Setting the formation energy of FeCo8S8 (Fm-3m) through the share of S replaced by Se

We want to know at which share of S replaced by Se the formation energy of FeCo8S8 (Fm-3m) comes to -0.371 eV/atom, give or take 0.010 eV/atom. The calculations were done with PBEsol in GPAW 26.7.0. I should say that runs are possible at 0, 37.5, 50, 75 and 100 % and at nothing in between.

I started at 100 %, which gave -0.308 eV/atom. Next comes 50 %, with a result of -0.429 eV/atom. The reason for this choice is that the first run, at an end of the available settings, gave a value that was too high, which leaves only one side open. A straight line through the last two runs reaches the target at about 74 %. The nearest setting available is 75 %, which gave -0.370 eV/atom. This result is close enough to -0.371 eV/atom, so no further runs are needed. The search took three runs in total.